## Finding a crystal with a given mean nearest-neighbour distance among crystals of space group P4/mmm

Our goal is a crystal with a mean nearest-neighbour distance of 2.9808 Å, allowing 0.0400 Å either way. There are 12 crystals of space group P4/mmm to choose from, and each calculation, done with PBE in VASP, covers one of them. We already know the mean atomic mass of every candidate, as listed below.

\begin{tabular}{lr}
\hline
candidate & mean atomic mass (u) \\
\hline
HfNiSi2 & 73.3 \\
HfGa2Ag & 106.5 \\
Sn2AsP & 85.8 \\
Rb6IClO2 & 70.7 \\
CuPbTe2 & 131.5 \\
GaInSe2 & 85.6 \\
Mg2ScNbO6 & 28.2 \\
Ba2NbPO6 & 49.5 \\
KTaSO2 & 56.8 \\
Ti3SnPb2O9 & 54.7 \\
Ca2TaAlO6 & 38.4 \\
LaTiSO2 & 50.2 \\
\hline
\end{tabular}

Among crystals of space group P4/mmm, a higher mean atomic mass has mostly gone with a larger mean nearest-neighbour distance in earlier results, which tells us where to look.

First up is KTaSO2, with a result of 2.2822 Å.

Being below the target, the result points to a higher mean atomic mass. For CuPbTe2 (mean atomic mass 131.5 u), the calculation gave 3.0017 Å.

That matches the target of 2.9808 Å, so the search ends with this crystal.